## Finding a crystal with a target volume per atom among crystals of space group R3m

Among 10 crystals of space group R3m, I look for a volume per atom of 18.16 Å³ within 0.60 Å³. Each candidate is calculated in turn with MACE-MPA-0 in MACE 0.3.16. The mean atomic mass is already known for every candidate and is listed below.

```
candidate,mean atomic mass (u)
Al2GaIn4P7,57.1
ZnCdSe2,83.9
HfTaSiC,99.9
Ge2SnC,69.0
Ga3PO7,32.0
TiVCN,31.2
Be4CdSe2S3,40.3
AlCuS2,38.7
Al3In2Sb2As3,77.9
AlAsO3,30.0
```

Among crystals of space group R3m, a higher mean atomic mass has mostly gone with a larger volume per atom in earlier results, and I rely on this to choose among the candidates. AlAsO3 is calculated first and gives 11.98 Å³. Since the value is too low, the next candidate should have a higher mean atomic mass. I take Al2GaIn4P7 (57.1 u), which yields 24.06 Å³. Following a straight line through the last two results, the target should lie near a mean atomic mass of 43.9 u. The closest remaining candidate, Be4CdSe2S3 at 40.3 u, gives 17.86 Å³. This crystal matches the target of 18.16 Å³ within the tolerance, so it is the one I was looking for. The search took three runs.